Finding the pressure at which SiO2 (P6_3/mmc) reaches a target band gap

The question is at which pressure the band gap of SiO2 (P6_3/mmc) reaches 6.74 eV, within 0.03 eV. We answer it with PBE calculations in SIESTA 5.4.2. Only 0, 2, 4 and 6 GPa are possible settings for a run here.

We start at 0 GPa and get 6.11 eV. The first run used a setting at the end of the range. Its result was too low. Only settings on one side remain. The next run uses 2 GPa. It gives 6.33 eV.

A linear estimate through the last two runs points to about 5.7 GPa. We run the nearest setting, 6 GPa, and obtain 6.72 eV. The result matches 6.74 eV within the tolerance, which ends the search after three runs.